The lattice parameter a of ZrReTe2S2 (P-6m2) as a function of pressure, with a search for a target value

Here I determine, with rev-vdW-DF2 calculations in CP2K, the pressure at which ZrReTe2S2 (P-6m2) has a lattice parameter a of 3.4074 Å within 0.0020 Å. I could only run the calculations at 0, 0.5, 1, 1.5 and 2 GPa.

The first run, at 2 GPa, gives 3.3855 Å. The last result was too low. Since pressure usually shortens the lattice parameters, the target lies toward 1 GPa, and that run gave 3.4018 Å. The last two runs, joined by a straight line, point to about 0.66 GPa. I take 0.5 GPa as the nearest setting and obtain 3.4108 Å. The search ends without a match. The target, 3.4074 Å, falls between the results for the neighbouring settings 0.5 GPa and 1 GPa, and neither result is within the tolerance. My best run is 0.5 GPa, with 3.4108 Å. A linear estimate between the two gives about 0.69 GPa.